Here the question is which of 13 crystals that contain sulfur reaches an effective electron mass of 0.187 mₑ, give or take 0.020 mₑ. The effective electron mass is computed for one candidate at a time, with AM05 in VASP. The crystal structures used here had been relaxed beforehand with r2SCAN.

For each candidate, the minimum direct gap is available from earlier calculations:

```
candidate    structure  minimum direct gap (eV)
Cu3PS3             R3c                      1.6
Zn4Te3S             Cm                      0.7
Au3PS3             R3c                      1.8
Al2HgS4            I-4                      2.2
Ag3PS3             R3c                      1.7
TlAgS             Pnma                      0.4
Cd4Te3S             Cm                      0.4
K3SbS4           I-43m                      2.3
Sr2Au2SeSF2       P4mm                      0.3
Sr2Cu2SeSF2       P4mm                      1.4
MgAg2SnS4        I-42m                      0.6
Sr2Li2SeSF2       P4mm                      3.3
Ga2HgS4            I-4                      1.6
```

We can use a trend from earlier results for crystals that contain sulfur: those with a larger minimum direct gap mostly show a larger effective electron mass. The search begins with Cu3PS3, for which the effective electron mass is 0.475 mₑ. Because the last result is too high, the next choice is Sr2Au2SeSF2, a crystal with a smaller minimum direct gap (0.3 eV). It gives 0.197 mₑ. The result is within the tolerance, so this is the crystal we were looking for.